We search 9 crystals of space group Pm that contain nitrogen for a band gap of 0.57 eV, allowing a tolerance of 0.05 eV. Each candidate is treated individually with CP2K 2026.2 at the PBE level. The crystal structures were relaxed beforehand with r2SCAN. The table below lists the previously known mean atomic mass of each candidate.

| candidate | mean atomic mass (u) |
|---|---|
| ZrHf5N4 | 104 |
| YScAlN3 | 34 |
| ZrHfTi2Mo2N6 | 53 |
| YScGaN3 | 41 |
| ZrHfCN | 74 |
| NbV2CN2 | 39 |
| YScBN3 | 31 |
| YScInN3 | 48 |
| Si2Ge3SnN8 | 36 |

As earlier results for crystals of space group Pm that contain nitrogen show, candidates whose mean atomic mass is higher usually have a band gap that is smaller. The search is steered by this trend. For the first candidate, ZrHfCN, the calculation yields 0.00 eV. This result is too low, so a crystal with a lower mean atomic mass is chosen next: ZrHfTi2Mo2N6, with a mean atomic mass of 53 u. It gives 0.00 eV. The result being too low, the search proceeds to YScAlN3, whose mean atomic mass of 34 u is lower. It returns 0.59 eV. This crystal is therefore the one sought, and the search ends after three runs.